We ask which of 10 crystals that contain copper has a density of 3.76 g/cm³, within 0.30 g/cm³. We compute the density for one candidate at a time with PET-OMat-S in UPET.

The following table gives the known mean atomic mass for all candidates.

| candidate | structure | mean atomic mass (u) |
|---|---|---|
| Cu2Au | cubic Laves | 108.02 |
| TiNb2Cu6Pt | P4mm | 81.00 |
| TiCu4W | F-43m | 80.98 |
| CoCuW4 | R-3m | 142.97 |
| Cd2CuAg3I8 | C2 | 116.23 |
| NiCu11 | P-6m2 | 63.14 |
| Ni2Cu3 | R-3m | 61.60 |
| NiCu2Pt | Cmmm | 95.22 |
| Sc2Cu2SeS3 | C2 | 49.02 |
| ZnCo3NiCu3 | P-6m2 | 61.44 |

Among crystals that contain copper, those with a higher mean atomic mass mostly have a higher density, according to earlier results. The search uses this trend. We start with TiCu4W, which gives 10.14 g/cm³. This exceeds the target. The next candidate has a lower mean atomic mass. We choose Sc2Cu2SeS3, with 49.02 u, which yields 3.71 g/cm³. This lies within the tolerance, so this crystal is the one looked for.